This search uses PBEsol in GPAW to find out at which shear strain between [110] and [001] the minimum direct gap of SrTiO3 (cubic perovskite) comes to 2.20 eV, within 0.01 eV. For this, the options are 0, +0.75, +1.5 and +2.25 %, with nothing outside that list.

Run one is at +0.75 % and comes out at 2.16 eV. This is too low, and the right direction is not yet known. At +1.5 %, the second run gives 2.13 eV. The last two runs, joined by a straight line, suggest about -0.25 %. At 0 %, the nearest setting on offer, the result is 2.20 eV. This result is within tolerance, and the search is done.